We searched 8 crystals of space group Cmcm for one with a minimum optical phonon frequency of 89.6 cm⁻¹ (within 5.0 cm⁻¹). Candidates were calculated one after another with PBEsol in GPAW. Each candidate's mean atomic mass was available before the search:

| candidate | mean atomic mass (u) |
|---|---|
| LiAgS | 49.0 |
| Ag2S | 82.6 |
| MgTeO4 | 36.0 |
| CaSi | 34.1 |
| CuAgSe | 83.5 |
| CaGe | 56.4 |
| NbB | 51.9 |
| CaSn | 79.4 |

The choice followed earlier results for crystals of space group Cmcm, in which a higher mean atomic mass was mostly accompanied by a lower minimum optical phonon frequency.

1. The search began with NbB. Its minimum optical phonon frequency was 228.3 cm⁻¹.
2. Too high. The next candidate, CuAgSe, had a higher mean atomic mass of 83.5 u and came out at 24.4 cm⁻¹.
3. The value was below the target. We moved to a lower mean atomic mass and took CaSn (79.4 u), which gave 54.2 cm⁻¹.
4. Too low. The next candidate, CaGe, had a lower mean atomic mass of 56.4 u and came out at 90.6 cm⁻¹.

That matched the target of 89.6 cm⁻¹, and no further crystals were checked.